**Screening crystals of three elements for a target formation energy**

Out of 13 crystals of three elements, we want the one with a formation energy of -0.904 eV/atom, within 0.070 eV/atom. Calculations use vdW-DF-cx in SIESTA and treat one candidate at a time. Previous calculations have already given the mean nearest-neighbour distance of all candidates, summarised below.

```
candidate          mean nearest-neighbour distance (Å)
GaIn2Sb3 (Imm2)                                   2.74
CaCoO2 (P4/mmm)                                   2.03
MgGeN2 (Pna2_1)                                   1.94
GeSnTe2 (Cm)                                      2.95
Ga2Ge3Te6 (R3m)                                   2.83
ZrTa2C3 (C2/c)                                    2.24
NiPtGe2 (P2_1/m)                                  2.41
CrSbO3 (R3c)                                      2.02
Cu4Te3Se (P4mm)                                   2.57
LuInCu2 (Heusler)                                 2.80
K3NbO8 (I-42m)                                    1.85
WSnTe4 (P-6m2)                                    2.95
Ag5Au4Sb3 (P3m1)                                  2.87
```

Previous results for crystals of three elements indicate that the formation energy is mostly higher when the mean nearest-neighbour distance is larger. That helps us choose among the candidates.

The first candidate is Ag5Au4Sb3, and its formation energy comes out as 0.062 eV/atom. The value exceeds the target. Next is NiPtGe2, with a smaller mean nearest-neighbour distance, namely 2.41 Å. The calculation gives -0.342 eV/atom. The value exceeds the target, so CaCoO2, with a smaller mean nearest-neighbour distance of 2.03 Å, comes next and gives -2.175 eV/atom. A straight line through the last two results puts the target at a mean nearest-neighbour distance of about 2.29 Å. Of the crystals left, ZrTa2C3 comes nearest (2.24 Å), and it gives -0.867 eV/atom. This crystal matches the target of -0.904 eV/atom, and the search ends after four runs.